## Finding the strain along [001] under uniaxial stress that gives In3Cu4Sn (Pmm2) a wanted uniaxial stress

Using MACE-MPA-0 in MACE 0.3.16, the uniaxial stress of In3Cu4Sn (Pmm2) is calculated at several values of the strain along [001] under uniaxial stress until it comes to -1.638 GPa, within 0.200 GPa. Only the following settings can be run: -2.4, -1.2, +1.2 and +2.4 %.

At +1.2 % the result is 0.719 GPa. Current value: too high. Because more stretching needs more tensile stress, the search moves toward -2.4 %. Result: -1.708 GPa. This meets the target: at -2.4 % the value is -1.708 GPa. The search took two runs. Between the runs, an interpolation puts the exact value of -1.638 GPa at about -2.30 %.